The question is which of 10 crystals of space group P2_1/m that contain oxygen has a band gap of 4.2 eV, within 0.1 eV. The band gap is calculated for one candidate at a time with PBEsol in the unnamed code. Values of mean nearest-neighbour distance known from earlier calculations are listed below for each candidate:

\begin{tabular}{lr}
\hline
candidate & mean nearest-neighbour distance (Å) \\
\hline
CdSO3 & 1.689 \\
Sc2Si2O7 & 1.696 \\
PbSeO3 & 1.870 \\
YCdBrO2 & 2.286 \\
La2Si2O7 & 1.761 \\
Mg2ZnO3 & 2.104 \\
BaSO3 & 1.787 \\
TiSnO3 & 1.893 \\
Mg2CdO3 & 2.132 \\
Y2Si2O7 & 1.729 \\
\hline
\end{tabular}

For crystals of space group P2_1/m that contain oxygen, earlier results show that a larger mean nearest-neighbour distance mostly goes with a smaller band gap. This was used to guide the choice.

The first candidate is Sc2Si2O7, for which a band gap of 4.6 eV is obtained.

To bring the result down, La2Si2O7 was tried, having a larger mean nearest-neighbour distance of 1.761 Å. It gives 4.9 eV.

The result for La2Si2O7 moved away from the target, against the rule of thumb, so mean nearest-neighbour distance is evidently not all that matters. The search is continued. As the result is above the target, PbSeO3 was chosen next for its larger mean nearest-neighbour distance (1.870 Å). This gives 2.8 eV.

The linear estimate based on the last two points gives a mean nearest-neighbour distance of about 1.797 Å. Among the candidates not yet calculated, BaSO3 is closest at 1.787 Å. It gives 4.3 eV.

The search therefore stops here, since this is the crystal that was sought.